This entry determines the biaxial strain in the (0001) plane at which WMo3TeS7 (P3m1) attains a band gap of 0.23 eV, within a tolerance of 0.01 eV. The calculations use PBE+D3(BJ) and were run in VASP 6.6.1. Calculations can be performed only at the following settings: -2, -1, 0 and +1 %.

The initial run is made at 0 %. It gives 0.39 eV.
The result lies above the target. To establish which way to move, a second run is made at -2 %, yielding 0.45 eV.
The last step went in the wrong direction, so the next run is made on the other side, at +1 %. It gives 0.23 eV.
This value lies within the tolerance, so no further runs are needed.